**Screening crystals that contain germanium for a wanted formation energy**

Among 11 crystals that contain germanium, which one has a formation energy of -0.85 eV/atom, within 0.09 eV/atom? We calculate the formation energy one candidate at a time with PBEsol in Quantum ESPRESSO.

Here is the volume per atom for each candidate, taken from earlier calculations:

| candidate | structure | volume per atom (Å³) |
|---|---|---|
| Pt6Si2Ge | P-6 | 14.6 |
| ZrGeO4 | P-4m2 | 10.5 |
| Mn3Ge | P6_3/mmc | 11.5 |
| Ti4Ni4Si3Ge | Pm | 13.0 |
| SiGeC | P3m1 | 15.8 |
| MgGeO3 | Pnma | 9.2 |
| Si5Ge3Sn2 | R3m | 23.5 |
| RuGe3O8 | Immm | 9.7 |
| Zr2SiGe | Pmmm | 18.1 |
| Cu2GeS3 | Cc | 17.8 |
| LaIr3SiGe | P6/mmm | 17.0 |

We lean on earlier results for crystals that contain germanium here, which show that those with a larger volume per atom mostly also have a higher formation energy.

The first calculation is for MgGeO3, and the result is -2.14 eV/atom.

Since that is too low, Pt6Si2Ge, with a larger volume per atom of 14.6 Å³, is next. Result: -0.58 eV/atom.

Following a straight line through the last two results lands at a volume per atom near 13.7 Å³. Ti4Ni4Si3Ge, at 13.0 Å³, is the nearest remaining match, and it gives -0.87 eV/atom.

With that result, close to -0.85 eV/atom, this crystal is the one the search was looking for.